# Adjusting the pressure until CoSi2 (fluorite) has the required volume per atom

The question is which pressure gives CoSi2 (fluorite) a volume per atom of 12.122 Å³, to within 0.030 Å³. I answered it with PBEsol calculations in Quantum ESPRESSO. Runs are only available at 0, 3, 6 and 12 GPa.

At 3 GPa the result is 12.299 Å³. Since pressure lowers the volume per atom and the value so far is too high, 12 GPa is the next setting to try. It gives 11.822 Å³.

The last two runs, joined by a straight line, put the target near 6.3 GPa. The closest available, 6 GPa, gives 12.116 Å³. Close enough to 12.122 Å³, so that ends the search after three runs.